Here is how I searched 12 crystals that contain tungsten for a minimum direct gap of 1.82 eV, to within 0.03 eV. Each candidate was calculated separately with LDA in GPAW with local orbitals. The structures themselves come from an earlier relaxation with rev-vdW-DF2.

These are the candidates, each with its known mean atomic mass:

```
candidate        mean atomic mass (u)
W4Te3Se5 (Pm)                     126
WMo3S8 (Pmm2)                      61
WS2 (P6_3/mmc)                     83
WTe2 (R3m)                        146
WMoTe4 (P-6m2)                    132
WMo3Se8 (Pmm2)                     92
W3MoSe3S5 (Pm)                     87
W4Te5Se3 (P3m1)                   134
W3MoS8 (P-6m2)                     75
WMo3Te8 (Pmm2)                    124
WTeSe (P-3m1)                     130
WMoSeS3 (Pm)                       76
```

Among crystals that contain tungsten, a higher mean atomic mass has mostly gone with a smaller minimum direct gap in earlier results. I let that steer which candidate to try.

1. For WTeSe, my first calculation, I got 1.28 eV.
2. As the last result was too low, the search moved to a lower mean atomic mass and took WS2 (83 u), giving 1.80 eV.

So this is the crystal I was looking for, and I stopped after two runs.